The task is to find the share of Al replaced by Ga at which the density of ScAl2InO6 (R3) reaches 5.11 g/cm³, within 0.05 g/cm³, using PBE calculations in Quantum ESPRESSO 7.5. Only the settings 0, 25, 50, 75 and 100 % were available for the runs.

The first run, at 100 %, gives 5.85 g/cm³.

A value above the target came from the very first run, which used an extreme setting. Only the settings on the opposite side are left, and 75 % is tried next, giving 5.65 g/cm³.

A straight line through the last two runs reaches the target at about 7 %. The nearest available setting is 0 %, which gives 4.99 g/cm³.

According to a straight line through the two latest runs, the target should be met near 14 %. The nearest setting, 25 %, gives 5.22 g/cm³.

Between 0 % and 25 %, two neighbouring settings, the result passes through 5.11 g/cm³, but neither one lies within the tolerance. The nearest result is 5.22 g/cm³ for 25 %. A straight line between them would reach the target at roughly 13 %.

The table that follows gives every run in the sequence in which it was carried out.

```
share replaced (%),density (g/cm³)
100,5.85
75,5.65
0,4.99
25,5.22
```